### Finding the biaxial strain in the (100) plane at which TiAl (P4/mmm) reaches a target strain normal to the plane

For TiAl (P4/mmm), the biaxial strain in the (100) plane is sought at which the strain normal to the plane comes to -0.724 %, with a tolerance of 0.200 %. Each run is a PBEsol calculation in VASP. Calculations are available only at -2.4, -1.2, +1.2 and +2.4 %.

At +2.4 %, the starting point, the value is -1.583 %.

It is known that a crystal that is stretched in a plane usually gets thinner across it. Given a result that is too low, the search continued with -1.2 %, which gave 0.925 %.

From a linear estimate through the last two points, the target lies at about +1.2 %. The next run therefore uses +1.2 % and gives -0.789 %.

This satisfies the tolerance around the target -0.724 %, and the search concludes after three runs.

All runs described in this section are collected in the following table, in the order in which they were performed.

```
strain (%)  normal strain (%)
2.4                    -1.583
-1.2                    0.925
1.2                    -0.789
```